Choosing among crystals that contain cadmium to match a set minimum direct gap

We want to find, among 12 crystals that contain cadmium, one with a minimum direct gap of 3.766 eV, give or take 0.100 eV. Candidates are calculated one after another with PBEsol in VASP 6.6.1. We already have the formation energies of all the candidates from earlier work:

| candidate | formation energy (eV/atom) |
|---|---|
| SrCd2As2 (P-3m1) | -0.6192 |
| Zn3CdF8 (C2/m) | -2.2513 |
| Zn3Cd2Se5 (R3m) | -0.5978 |
| Cd4HgTe5 (I-4) | -0.3295 |
| CdSi2SnO6 (C2/c) | -2.1898 |
| Li2CdSiO4 (C2/m) | -2.0594 |
| CdZnS2 (R3m) | -0.6860 |
| Mg2ZnCdO4 (Amm2) | -1.9317 |
| Mg3CdSeS3 (Amm2) | -1.1710 |
| TiCdCu2S4 (I-42m) | -0.7177 |
| CaZnCd2F8 (Immm) | -2.6071 |
| MgZn4CdSe6 (C2) | -0.7308 |

Among crystals that contain cadmium, a higher formation energy has mostly gone with a smaller minimum direct gap in earlier results. We use this to choose the next candidate.

The first candidate is Cd4HgTe5, and its minimum direct gap comes out as 0.348 eV. Since the value is too low, a crystal with a lower formation energy comes next. That is CaZnCd2F8, at -2.6071 eV/atom, and it yields 3.703 eV. The result meets the target of 3.766 eV, so this is the crystal we wanted.